The strain normal to the plane of TiNiSi2 (P4/mmm) is to be brought to 1.2 %, within 0.2 %. The required biaxial strain in the (001) plane is found by runs with r2SCAN, done in VASP 6.6.1. The runs are limited to -3, -1.5, +1.5 and +3 %.

The first run is made at +3 %. It gives −2.4 %. +1.5 % is chosen next. The reason is that the current value is too low and a crystal that is stretched in a plane usually gets thinner across it. The run at +1.5 % gives −1.2 %. A straight line through the last two results points to about −1.5 %. The closest available setting, −1.5 %, gives 1.2 %. With this, the tolerance is met after three runs. No further runs are made.